A band gap of 1.90 eV, within 0.10 eV, is sought among 15 crystals of space group Pm. For this purpose, the candidates are calculated individually with GPAW 26.7.0 at the PBE+D3(BJ) level. All calculations were performed on structures previously relaxed with PBEsol. The candidates are listed below together with their mean atomic masses, which are known in advance.

| candidate | mean atomic mass (u) |
|---|---|
| Al5GaP6 | 32.54 |
| GaIn3O6 | 51.02 |
| AlInSbAs | 84.62 |
| Al3GaO6 | 24.67 |
| SiGeSnPb | 106.66 |
| AlGa2InBiSbAs2 | 95.23 |
| Si5GeN8 | 23.22 |
| Ga3SbAs3P | 73.33 |
| Al2Ga2SbAsP2 | 56.51 |
| GaAlN2 | 31.18 |
| Al5GaSb6 | 77.93 |
| Al5GaAs6 | 54.51 |
| AlGa2InAs4 | 72.62 |
| Ag6AsPS8 | 63.10 |
| AlGa2InBi2As2 | 106.13 |

Among crystals of space group Pm, earlier results indicate that the band gap is mostly smaller where the mean atomic mass is higher. This trend was used in selecting candidates. The first candidate is Al3GaO6, for which a band gap of 3.39 eV is obtained. As the value exceeds the target, a candidate with a higher mean atomic mass is chosen, namely Al2Ga2SbAsP2 (56.51 u), which yields 0.36 eV. Assuming a linear relation between the last two points, the target corresponds to a mean atomic mass of roughly 40.33 u. Among the candidates left, Al5GaP6 is closest at 32.54 u, and it yields 1.59 eV. A crystal with a lower mean atomic mass is required because the result lies below the target. GaAlN2, with a mean atomic mass of 31.18 u, is calculated next and gives 1.89 eV. As this value lies within the tolerance of the target, the search among the crystals was concluded with this candidate.